This memo covers a search through 14 point defects in crystals that contain arsenic for a change in volume per atom of −0.758 %, with a tolerance of 0.100 %. I run PET-OMat-S+D3(BJ) calculations in UPET 0.3.1 on one candidate at a time.

I collected the distance to the site's neighbours of the candidates from earlier calculations in the following table.

```
candidate	crystal structure	defect	mean distance to neighbours (Å)
Al3In2As5	C2	Pb-doped, cell of 30 atoms	2.73
GaIn2AsP2	Cm	Pb-doped, cell of 36 atoms	2.66
Ga3AlAs4	P3m1	Si-doped, cell of 32 atoms	2.38
Al2In3As3P2	R3m	Ge-doped, cell of 30 atoms	2.41
GaInAs2	P-4m2	12.5% Ge, +1.5% biaxial strain in the (001) plane	2.52
AlGa5As3P3	Cm	Ge-doped, cell of 36 atoms	2.39
As2Te3	R-3m	Si-doped, cell of 35 atoms	2.79
In2SbAs	P-4m2	25% Sn	2.71
BAs	I-4m2	12.5% C, −0.8% biaxial strain in the (001) plane	2.07
RbKAs2F12	P-1	Ge-doped, cell of 32 atoms	1.83
AlGa2InAs4	R3m	Zn-doped, cell of 48 atoms	2.46
In4AsP3	Amm2	Sb-doped, cell of 32 atoms	2.75
Rb3As5O9	P31m	Si-doped, cell of 34 atoms	1.65
CaZn2As2	P-3m1	Al-doped, cell of 30 atoms	2.49
```

Earlier results for point defects in crystals that contain arsenic show that those with a larger distance to the site's neighbours mostly have a larger change in volume per atom. I used this to guide the choice.

For Si-doped Ga3AlAs4, the first candidate, I get −0.236 %. Since the result is above the target, I picked a crystal with a smaller distance to the site's neighbours: BAs with 12.5% C, at 2.07 Å. It gives −0.723 %. The result meets the target value −0.758 %, so this is the crystal I was looking for.